This search looks for the pressure that gives Ge5Se3S2 (C2/m) a lattice parameter a of 13.067 Å, with a tolerance of 0.005 Å. All runs use PBE in CP2K. The available settings are limited to 0, 0.5, 1 and 1.5 GPa.

At 1 GPa, the first result is 13.029 Å. So far the value was too low. The next setting, 0 GPa, lies on the side indicated by the fact that pressure usually shortens the lattice parameters. Its result was 13.102 Å. A linear estimate from the last two results puts the target near 0.48 GPa. The closest setting is 0.5 GPa, which gives 13.065 Å. This meets the target of 13.067 Å within the tolerance, and the search stops after three runs.

The runs described above are collected below in chronological order.

```
pressure (GPa)   a (Å)
1               13.029
0               13.102
0.5             13.065
```